Using PBEsol in GPAW 26.7.0, we look through 10 crystals that contain vanadium one by one for a formation energy of -2.72 eV/atom, within 0.10 eV/atom. The mean nearest-neighbour distance of each candidate is already known from earlier calculations and is listed below.

| candidate | structure | mean nearest-neighbour distance (Å) |
|---|---|---|
| MgVSbO6 | Cm | 1.838 |
| ZrVN2 | R-3m | 2.139 |
| Lu2VPO8 | I-4m2 | 1.735 |
| HfVO4 | Pmc2_1 | 1.869 |
| LiVCu2S4 | P-42m | 2.245 |
| V6NiSi | P-4m2 | 2.367 |
| NbV2WGe8 | Pmmm | 2.658 |
| Li2VSe2 | Fmm2 | 2.510 |
| TiTa2VC4 | Pmmm | 2.165 |
| ZrTiVN3 | P-3m1 | 2.123 |

Previous results for crystals that contain vanadium point to a trend: a larger mean nearest-neighbour distance mostly comes with a higher formation energy. The search follows this trend.

We start with Lu2VPO8, which gives -3.01 eV/atom.

This is below the target, so we move to a crystal with a larger mean nearest-neighbour distance, namely HfVO4 (1.869 Å), which gives -2.78 eV/atom.

This is the crystal we were looking for, so the search ends here.